# Looking through crystals with the Heusler structure that contain gold for a crystal with a given density of states near the Fermi level

This search asks which of 11 crystals with the Heusler structure that contain gold reaches a density of states near the Fermi level of 0.256 states/eV per atom, within 0.020 states/eV per atom. The density of states near the Fermi level is computed for a single candidate at each step, with PBE in VASP.

The table below lists the mean nearest-neighbour distance for every candidate, taken from earlier calculations.

| candidate | mean nearest-neighbour distance (Å) |
|---|---|
| TbInAu2 | 3.049 |
| Zn2CuAu | 2.676 |
| Zn2AgAu | 2.755 |
| ScAg2Au | 2.887 |
| ScZn2Au | 2.785 |
| LuInAu2 | 3.002 |
| Mg2AgAu | 2.867 |
| LiGa2Au | 2.780 |
| Sc2AgAu | 2.960 |
| InAuPd2 | 2.816 |
| ScAuHg2 | 2.982 |

Earlier results for crystals with the Heusler structure that contain gold show that those with a larger mean nearest-neighbour distance mostly have a higher density of states near the Fermi level. We use this to guide the choice.

We start with LiGa2Au, whose density of states near the Fermi level comes out as 0.289 states/eV per atom.

Since the result is above the target, we pick a crystal with a smaller mean nearest-neighbour distance, namely Zn2AgAu (2.755 Å). It gives 0.244 states/eV per atom.

That meets the target of 0.256 states/eV per atom, and this crystal is the one we were after.